Finding the biaxial strain in the (0001) plane that gives MgZn2SeS2 (P3m1) a chosen volume per atom

We look for the biaxial strain in the (0001) plane that brings the volume per atom of MgZn2SeS2 (P3m1) to 22.18 Å³, allowing a tolerance of 0.03 Å³. The calculations use PET-OMat-S in UPET. Since calculations could be done at -1, -0.5, 0, +0.5 and +1 % only, the question must be answered among these values.

The first run, at 0 %, gives 22.31 Å³. With the value too high, the relevant fact is that stretching a crystal usually gives it more volume. Accordingly the next run uses −0.5 %, giving 22.16 Å³. That is close enough to 22.18 Å³, and the search stops after two runs. Interpolation between the calculated points puts the setting for exactly 22.18 Å³ at about −0.433 %.